The band gap of CaSnBi2O6 (R-3) as a function of biaxial strain in the (0001) plane

The study seeks the biaxial strain in the (0001) plane at which CaSnBi2O6 (R-3) has a band gap of 2.67 eV, within 0.01 eV. We run WC in FLEUR to find it. The structures come from a prior relaxation with PBE. Runs are available at -1.5, -0.75, 0, +0.75 and +1.5 % and at no other setting.

The first run, at 0 %, gives 2.77 eV.

This is too high, and one run does not show which way to go, so we try +1.5 % next. It gives 2.89 eV.

From the last two runs, a linear estimate puts the target at about −1.25 %. The run at −1.5 %, the nearest available setting, returns 2.63 eV.

Drawing a straight line through the last two results places the target near −1.04 %. We take −0.75 %, the nearest setting we can use, and obtain 2.69 eV.

Settings −1.5 % and −0.75 % are neighbours, and their results enclose the target of 2.67 eV. Neither result lies within the tolerance, so the search stops without a match. The nearest result belongs to −0.75 % (2.69 eV), and a straight line between the two reaches 2.67 eV at roughly −1.00 %.